The task is to find the strain along [010] under uniaxial stress that brings the effective electron mass of ZrHfTi2O8 (Pm) to 1.84 mₑ. A deviation of up to 0.02 mₑ is accepted. We use PBEsol in VASP 6.6.1. Only the settings -1.5, 0, +1.5 and +3 % are available for runs.

A first run at 0 % gives 1.60 mₑ. The value is too low. A single run gives no direction, so we try +3 %. The result is 1.36 mₑ. That step made things worse. The next run is on the other side, at -1.5 %, and gives 1.83 mₑ. The result lies within the tolerance. No further runs are needed.